Finding the pressure that gives Cd2Cu2N (P4/mmm) a wanted density

This entry determines, by PBE calculations in VASP 6.6.1, the pressure at which Cd2Cu2N (P4/mmm) attains a density of 7.68 g/cm³ within 0.03 g/cm³. For this question I am restricted to runs at 0, 1.5, 3 and 6 GPa.

Beginning with 0 GPa, I get 7.47 g/cm³.

With the value too low at this point, I use the fact that pressure raises the density. Accordingly I run 1.5 GPa next, which gives 7.67 g/cm³.

With this value inside the tolerance, the search is complete after two runs.